The target is a maximum zone-centre phonon frequency without LO shift of 522.00 cm⁻¹, within 20.00 cm⁻¹. There are 11 crystals that contain boron to choose from. Each is calculated in turn with PET-OMAD-S in UPET. The candidates and their known mean atomic masses are listed below.

| candidate | structure | mean atomic mass (u) |
|---|---|---|
| InGeB | P6_3/mmc | 66.1 |
| RuB2 | Fddd | 40.9 |
| GaAg2Si2B | P-6m2 | 58.7 |
| Ga2B2PN3 | Amm2 | 29.3 |
| K2GaBO4 | F-43m | 27.8 |
| GaB3Sb2N2 | P3m1 | 46.7 |
| AlIn4BAs6 | P3m1 | 78.9 |
| Ga2BSbAs2 | I-4m2 | 70.3 |
| HfTiB2 | R-3m | 62.0 |
| ZrCo3B2 | P6/mmm | 48.3 |
| Ga7BN8 | Pm | 38.2 |

Earlier results for crystals that contain boron show a trend. Those with a higher mean atomic mass mostly have a lower maximum zone-centre phonon frequency without LO shift. We use this to guide the choice.

ZrCo3B2 is the first candidate. It gives 654.65 cm⁻¹. Too high. A crystal with a higher mean atomic mass is next. GaAg2Si2B has 58.7 u and gives 518.07 cm⁻¹. The result is close enough to the target of 522.00 cm⁻¹. This crystal is the answer, found after two runs.